Which pressure gives Si3GeSn2 (I-4m2) the density we want

I search for the pressure that gives Si3GeSn2 (I-4m2) a density of 4.546 g/cm³, within 0.009 g/cm³. The runs use PBEsol in VASP 6.6.1. I can run the calculations at 0, 1, 2 and 3 GPa and at no other settings.

I start at 0 GPa and get 4.370 g/cm³. The value so far is too low. Since pressure raises the density, I move to 1 GPa, which gives 4.433 g/cm³. A straight line through the last two runs reaches the target at about 2.8 GPa. The nearest setting available is 3 GPa, and it gives 4.552 g/cm³. This meets the target 4.546 g/cm³ within the tolerance, so no further runs are needed.

I put all the runs described so far into the following table, in the order I made them.

```
pressure (GPa)  density (g/cm³)
0                         4.370
1                         4.433
3                         4.552
```